Matching a wanted electron affinity within a set of films that contain oxygen

Among 15 films that contain oxygen, we look for one with an electron affinity of 4.445 eV, to within 0.100 eV. Each candidate is calculated in turn with HSE06@PBE, using GPAW 26.7.0. The structures used here were not relaxed with the same method. They had been relaxed earlier with PBEsol. For each candidate the band gap is known from earlier calculations, and the values are as follows.

```
candidate       crystal structure                     film  band gap (eV)
BaSrO4(100)                Pmn2_1                    7.6 Å            3.9
AlInO3(11-20)                 R3c                    7.7 Å            3.3
Li2ZnGeO4(010)               C2/m                    4.4 Å            3.4
Mg2SnO4(100)                 Pbam                    7.8 Å            3.4
Ge2N2O(110)                Cmc2_1                   14.8 Å            3.4
AlGaO3(100)                  C2/m                   17.5 Å            5.0
YAlO3(100)                   Pnma                    8.0 Å            5.2
CaLi2GeO4(100)              I-42m                    7.7 Å            5.2
Ga3InO6(100)                    –  12 Å, In at the surface            3.7
Al2SiO5(001)                 Cmcm                    9.1 Å            7.1
SiGeSn2O8(100)               Cmm2                    9.6 Å            2.6
La2AlGaO6(100)               I4/m                   10.8 Å            5.0
ZrHfO4(001)                  P2_1                   10.4 Å            4.5
Mg4ZnO5(100)                    –  13 Å, Mg at the surface            1.8
BaSeO3(010)                P2_1/m                    5.6 Å            5.8
```

Among films that contain oxygen, a larger band gap has mostly gone with a smaller electron affinity in earlier results. We use this to decide which candidate to try.

We start with BaSeO3(010), which gives 1.452 eV.

Too low. The next candidate, SiGeSn2O8(100), has a smaller band gap of 2.6 eV and gives 5.787 eV.

A straight line through the last two results puts the target at a band gap of about 3.6 eV. Of the remaining candidates, Ga3InO6(100) comes nearest (3.7 eV), and it gives 4.192 eV.

The value falls short, so we go to Li2ZnGeO4(010), whose band gap of 3.4 eV is smaller. We obtain 3.449 eV.

Li2ZnGeO4(010) did not behave as the rule of thumb predicts, since its result moved away from the target. So the band gap is not everything, and we continue. We are below the target, so we move to a smaller band gap and take AlInO3(11-20) (3.3 eV). The result is 4.514 eV.

With this crystal the target of 4.445 eV is met, and the search ends after five runs.